# Search among crystals of space group Cm that contain phosphorus for a given Young's modulus

The question is which of 12 crystals of space group Cm that contain phosphorus reaches a Young's modulus of 185.0 GPa, within 4.0 GPa. Each candidate is calculated in turn, with PET-MAD-S 1.6+D3(BJ) in UPET. Earlier calculations give the volume per atom of each candidate. The table lists them.

| candidate | volume per atom (Å³) |
|---|---|
| Al6Ga2P7N | 18.760 |
| Cd2SbPS6 | 23.115 |
| In4SbAs2P | 28.777 |
| In6SbAsP4 | 27.117 |
| Al2GaB3P6 | 15.621 |
| AlIn2AsP2 | 24.368 |
| SbP5 | 21.364 |
| SnPI | 30.760 |
| Al4In3As2P5 | 22.925 |
| GaIn5Sb4P2 | 30.169 |
| GaIn4Sb4P | 31.153 |
| In3SbAsP | 28.992 |

Earlier results for crystals of space group Cm that contain phosphorus show a trend. Those with a larger volume per atom mostly have a lower Young's modulus. This guides the choice of candidates. In4SbAs2P is calculated first. The Young's modulus is 63.8 GPa. The last result is too low, so the search moves to a smaller volume per atom. Al2GaB3P6 (15.621 Å³) gives 185.8 GPa. This is the crystal we were looking for. No further candidate is needed.